We look for the biaxial strain in the (100) plane that brings the density of BaCaMg4P4 (P2/m) to 2.845 g/cm³, within 0.006 g/cm³, using PBEsol calculations in VASP. Each candidate setting must come from this list: 0, +1, +2 and +3 %.

The search opens at 0 % with a result of 2.886 g/cm³.

So far the result is too high, and physics points the way: stretching a crystal usually lowers its density. The search therefore tries +1 % and obtains 2.847 g/cm³. This result lies close enough to the target of 2.845 g/cm³, and the search ends after two runs.